Aim: find which of 12 films that contain magnesium reaches a surface energy of 1.351 J/m², give or take 0.050 J/m². Method r2SCAN, program unnamed, one crystal at a time. The mean nearest-neighbour distance of every candidate is known from earlier calculations. I list them here.

```json
[
  {"candidate": "Mg2ZnCdO4(11-20)", "crystal structure": "P3m1", "film": "5.0 Å", "mean nearest-neighbour distance (Å)": 1.9367},
  {"candidate": "MgNi2Sn(110)", "crystal structure": "Heusler", "film": "12.9 Å", "mean nearest-neighbour distance (Å)": 2.5851},
  {"candidate": "MgCdHg3S5(100)", "crystal structure": "Imm2", "film": "4.1 Å", "mean nearest-neighbour distance (Å)": 2.4434},
  {"candidate": "Mg2Zn4Te3S3(010)", "crystal structure": "Cm", "film": "12.4 Å", "mean nearest-neighbour distance (Å)": 2.3983},
  {"candidate": "MgO(11-20)", "crystal structure": "wurtzite", "film": "5.0 Å", "mean nearest-neighbour distance (Å)": 1.9177},
  {"candidate": "Mg2ZnO3(11-20)", "crystal structure": "P-3m1", "film": "9.0 Å", "mean nearest-neighbour distance (Å)": 2.0271},
  {"candidate": "Mg2ZnSi3N6(010)", "crystal structure": "Cm", "film": "4.6 Å", "mean nearest-neighbour distance (Å)": 1.7505},
  {"candidate": "Mg2Pt(101)", "crystal structure": "I4/mcm", "film": "6.3 Å", "mean nearest-neighbour distance (Å)": 2.6115},
  {"candidate": "MgTiTlAg(110)", "crystal structure": "F-43m", "film": "4.8 Å", "mean nearest-neighbour distance (Å)": 2.7718},
  {"candidate": "MgTe(10-10)", "crystal structure": "NiAs type", "film": "18.1 Å", "mean nearest-neighbour distance (Å)": 2.9384},
  {"candidate": "MgZnO2(11-20)", "crystal structure": "P3m1", "film": "9.9 Å", "mean nearest-neighbour distance (Å)": 1.9250},
  {"candidate": "Mg3N2(10-10)", "crystal structure": "P6_3/mmc", "film": "12.0 Å", "mean nearest-neighbour distance (Å)": 2.0476}
]
```

For films that contain magnesium, earlier results suggest that the surface energy is mostly lower where the mean nearest-neighbour distance is larger. I pick candidates on that basis.

1. The first crystal I calculate is Mg2ZnCdO4(11-20), with a surface energy of 1.207 J/m².
2. Too low, so next a crystal with a smaller mean nearest-neighbour distance: MgO(11-20), at 1.9177 Å. It gives 1.570 J/m².
3. Since the value is too high, I pick MgZnO2(11-20), whose mean nearest-neighbour distance is larger at 1.9250 Å. Result: 1.345 J/m².

This is the crystal I was looking for, and the search ends after three runs.